For WMoS4 (single layer), the strain along the line at right angles to a shortest lattice vector under uniaxial stress is sought at which an electron affinity of 3.99 eV is obtained, with a tolerance of 0.01 eV. All runs were carried out with HSE06 in VASP 6.6.1. Structural relaxation was carried out with PBEsol before the calculations reported here. Runs are possible at 0, +1, +2 and +3 % only, and no other settings were considered.

The first calculation, at 0 %, gives 3.85 eV.

With the first run placed at the extreme setting and its value too low, all remaining candidates lay on one side. Of these, +2 % was calculated next and yielded 3.99 eV. Since the deviation from 3.99 eV is within the tolerance, this setting was accepted and the search was terminated after two runs.